# Adjusting the biaxial strain in the (001) plane to set the density of Zr2HfTi3N6 (Cm)

We look for the biaxial strain in the (001) plane that brings the density of Zr2HfTi3N6 (Cm) to 7.9 g/cm³, with a tolerance of 0.1 g/cm³. The calculations use r2SCAN as implemented in VASP 6.6.1. Runs are only possible at the following settings: -3, -1.5, 0, +1.5 and +3 %.

At +1.5 %, the starting point, the result is 7.4 g/cm³. So far the value is too low. Since stretching a crystal usually lowers its density, the next run moves to the side that this points to, with -1.5 %, and gives 7.7 g/cm³. From a linear estimate based on the last two runs, the target lies at about -3.5 %. Running at -3 %, the nearest available setting, yields 7.9 g/cm³. The result falls within the tolerance, which completes the search in three runs.

All runs mentioned above appear in the table below, arranged in the order in which they were performed.

| strain (%) | density (g/cm³) |
|---|---|
| 1.5 | 7.4 |
| -1.5 | 7.7 |
| -3 | 7.9 |